**Finding the pressure that gives HfS2 (CdI2 type) a chosen minimum direct gap**

We seek the pressure at which HfS2 (CdI2 type) has a minimum direct gap of 1.976 eV, to within 0.020 eV, and determine it with r2SCAN+rVV10 calculations in VASP 6.6.1. Only a discrete set of settings can be examined here, namely 0, 2, 4 and 8 GPa.

A first calculation at 0 GPa yields 2.208 eV. The first run used a setting at one end of the available range, and its value came out too high. Only the settings on one side of it therefore remain, and the next is 2 GPa, which gives 2.097 eV.

A straight line through the last two runs reaches the target at about 4.2 GPa. The nearest setting available is 4 GPa, which gives 1.983 eV. This is close enough to the target, and no further run is needed.